The task is to find, among 12 crystals of space group P4/mmm, one with a density of 6.142 g/cm³, within 0.300 g/cm³. Candidates are calculated one by one with PBEsol in VASP.

Each candidate's mean atomic mass is already available. The table shows it:

| candidate | mean atomic mass (u) |
|---|---|
| SrSc2ZrO6 | 36.48 |
| Cs2AgBiCl6 | 79.54 |
| ScZrN2 | 41.05 |
| Ca2MnCuO6 | 29.46 |
| ZnSnTe2 | 109.82 |
| TaAl5CuW | 70.41 |
| TiAlN2 | 25.72 |
| AgSe3 | 86.20 |
| NbAg2Rh | 102.89 |
| CrTlTe2 | 127.89 |
| InAg2Au | 131.88 |
| Li2ClF | 17.08 |

We rely on a trend seen in crystals of space group P4/mmm. There, the density is mostly higher when the mean atomic mass is higher. The trend applies only to crystals of space group P4/mmm. For the first candidate, ZnSnTe2, the density is 6.751 g/cm³. This is too high. The next candidate should have a lower mean atomic mass. NbAg2Rh, at 102.89 u, gives 10.647 g/cm³. With NbAg2Rh, the value went the wrong way. The mean atomic mass alone does not decide the outcome. We go on. Since the result is too high, the next choice is SrSc2ZrO6, with a lower mean atomic mass of 36.48 u. The calculation gives 4.855 g/cm³. A straight line through the two latest results hits the target at a mean atomic mass of roughly 51.24 u. The best match left is ScZrN2 with 41.05 u. Its value is 5.941 g/cm³. ScZrN2 gives 5.941 g/cm³ and meets the target. The search needed four runs.